The pressure at which MnTe (NiAs type) reaches a target Fermi velocity

We look for the pressure that brings the Fermi velocity of MnTe (NiAs type) to 2.8 ×10⁵ m/s within 0.1 ×10⁵ m/s, using PBEsol in VASP 6.6.1. The set of possible settings consists of 0, 2, 4 and 6 GPa and nothing in between.

At 0 GPa, the first calculation yields 3.3 ×10⁵ m/s. We start at the end of the available settings, and the value comes out too high. The remaining settings all lie on one side, so we take 4 GPa next and find 2.8 ×10⁵ m/s. That is close enough to the target 2.8 ×10⁵ m/s, and the search ends. It takes two runs in total.